**Search for a given shear modulus among crystals that contain nickel**

For 11 crystals that contain nickel, the shear modulus is calculated successively with EAM in LAMMPS until one is found with a value of 78 GPa, within 2 GPa. The volumes per atom of the candidates are known from previous calculations and are given below.

```
candidate    structure  volume per atom (Å³)
Co6NiPd           Pmm2                11.653
FeNi4             C2/m                10.642
Ni3Pd            P-6m2                12.141
Al6NiCuPt2        P3m1                15.841
Fe6Co2NiPt3       Amm2                11.946
Co3Ni4Ag          P2/m                11.921
Ni5Cu3            R-3m                11.220
Fe2Ni5Pt          Pmmm                11.294
Co6NiPt         P4/mmm                11.453
Fe2NiCu           P3m1                11.672
Co3Ni3Cu2         P4mm                11.202
```

In crystals that contain nickel, a larger volume per atom has usually been associated with a lower shear modulus. This observation, limited to crystals that contain nickel, guides the order in which candidates are examined.

For Co6NiPd, the first candidate, the shear modulus is found to be 60 GPa.

As the result is too low, FeNi4 is chosen next, its volume per atom of 10.642 Å³ being smaller. It produces 102 GPa.

Joining the last two results by a straight line indicates a volume per atom of roughly 11.220 Å³ for the target. The nearest remaining candidate is Ni5Cu3 (11.220 Å³), which gives 79 GPa.

The value lies within the tolerance of the target, and the crystal sought has been identified after three runs.